Selecting from crystals of four elements by net spin moment per atom

The aim is to find, among 11 crystals of four elements, one with a net spin moment per atom of 0.28 μB (tolerance 0.05 μB). Candidates are calculated one by one using LDA in VASP 6.6.1. Structures were taken as relaxed with PBE prior to the calculations reported here. Earlier calculations give the following values of density of states near the Fermi level for the candidates:

| candidate | DOS within 0.2 eV of the Fermi level (states/eV per atom) |
|---|---|
| SrHfTi2O6 (R32) | 0.5 |
| La2AlRuO6 (P4/mmm) | 0.4 |
| La2ScFeO6 (P4/mmm) | 0.4 |
| MnNiPdPt (Pmmm) | 1.1 |
| SrCaRu2O6 (P4/mmm) | 0.7 |
| RuSnPb2O6 (P4/mmm) | 0.4 |
| MnFeCoPt (P4mm) | 0.9 |
| TiMnPb2O6 (P4/mmm) | 0.2 |
| FeCoNiPt (P4mm) | 1.0 |
| Ca2NbRuO6 (I4/m) | 0.4 |
| Mn2FeSiC (P4/mmm) | 0.9 |

Among crystals of four elements, a higher density of states near the Fermi level has mostly gone with a larger net spin moment per atom in earlier results. The search used this as a guide. The first candidate is MnFeCoPt, with a net spin moment per atom of 2.14 μB. With the result too high, the next choice is TiMnPb2O6, which has a lower density of states near the Fermi level (0.2 states/eV per atom). The calculation gives 0.30 μB. As this is close enough to the target of 0.28 μB, no further crystals were examined.